This section determines, by calculation with PBE+D3(BJ) in VASP, the biaxial strain in the (0001) plane that gives SnS2 (CdI2 type) a mean nearest-neighbour distance of 2.590 Å to within 0.001 Å. At settings other than -0.75, 0, +0.75 and +1.5 %, no runs could be done.

The search begins at 0 %, where the result is 2.582 Å.

The current result is too low, and stretching a crystal usually moves its atoms apart. This fixes the side on which the next setting is chosen. At +0.75 % the calculation gives 2.590 Å. The deviation from the target is now within the tolerance, and the search is concluded.